Search among crystals of three elements for a target mean nearest-neighbour distance

Among 13 crystals of three elements, a mean nearest-neighbour distance of 1.579 Å, within 0.030 Å, is sought. Each candidate is calculated in turn with PBE in Quantum ESPRESSO.

For all candidates the mean atomic mass is known and listed below.

| candidate | mean atomic mass (u) |
|---|---|
| Ca3CO (Pm-3m) | 29.65 |
| GeFe2O4 (spinel) | 35.47 |
| Al4AsN3 (P-43m) | 28.11 |
| Ti3Mo3Ge5 (Cm) | 72.24 |
| Al3GaO6 (Cm) | 24.67 |
| VMnO4 (P2_1/c) | 28.31 |
| LiSbO3 (R-3) | 35.34 |
| TiSO5 (Pnma) | 22.85 |
| Zr2NbN3 (P-3m1) | 52.90 |
| CoMoGe (P-62m) | 75.84 |
| Al3Cu3Pt2 (P-6m2) | 82.72 |
| SnPbTe2 (P4/mmm) | 145.28 |
| MnCdS2 (Pmn2_1) | 57.87 |

The choice is guided by earlier results for crystals of three elements: a higher mean atomic mass usually comes with a larger mean nearest-neighbour distance.

The search starts with Al3GaO6, which gives 1.829 Å.

Too high. Next is a crystal with a lower mean atomic mass: TiSO5, at 22.85 u. It gives 1.572 Å.

That is close enough to the target, and this crystal is the one looked for.